# A numerical search through crystals of space group I-42d for a wanted minimum direct gap

Which of 8 crystals of space group I-42d has a minimum direct gap of 1.298 eV, within 0.090 eV? I calculate the minimum direct gap candidate by candidate with PBE in GPAW. Before these calculations, I had relaxed the crystal structures with PBEsol. The candidates and their known mean atomic masses:

| candidate | mean atomic mass (u) |
|---|---|
| BeSiN2 | 16.28 |
| MgSiAs2 | 50.56 |
| SiTe2 | 94.43 |
| MgSiP2 | 28.58 |
| SiSe2 | 62.01 |
| ZnSiP2 | 38.85 |
| SiO2 | 20.03 |
| SiS2 | 30.74 |

Among crystals of space group I-42d, a higher mean atomic mass has mostly gone with a smaller minimum direct gap in earlier results. I let this guide my choice. I start with MgSiAs2. Its minimum direct gap comes out as 1.160 eV. Since the result falls short of the target, I choose ZnSiP2, with a lower mean atomic mass of 38.85 u. It yields 1.283 eV. That matches the target of 1.298 eV within the tolerance, and I stop after two runs.